# Adjustment of share of Al replaced by Co to reach a target volume per atom in Al (fcc)

Calculations with PBEsol in VASP 6.6.1 are used to find the share of Al replaced by Co at which the volume per atom of Al (fcc) comes to 13.45 Å³, to within 0.30 Å³. Calculations are available only at 0, 25, 50, 75 and 100 %.

The search begins at 50 %, where the result is 11.24 Å³. This is below the target. As a single run does not show which direction to take, a second run is made at 100 %. It gives 10.37 Å³. Since the previous step took the result further from the target, a setting on the other side is tried next. At 0 %, the result is 16.24 Å³. With the target enclosed by the runs at 0 % and 50 %, the next calculation is placed between them, at 25 %. It yields 13.31 Å³. The result meets the target of 13.45 Å³ within the tolerance, so the search stops after four runs.